To find the share of Sb replaced by As for which the density of Al3GaSb4 (Pm) is 4.09 g/cm³ (within 0.02 g/cm³), I ran a series of PBEsol calculations in VASP. Only 0, 25, 50, 75 and 100 % can be used as settings.

A first run at 0 % results in 4.54 g/cm³. First run: an extreme setting, and the value is too high. There is nothing further out in that direction, so the search moves the other way. 25 % gives 4.47 g/cm³. The last step went in the right direction but not far enough, so I continued to 75 %. It gives 4.24 g/cm³. The change was in the right direction but too small. Going further, to 100 %, gives 4.09 g/cm³. This falls within the tolerance, which ends the search after four runs.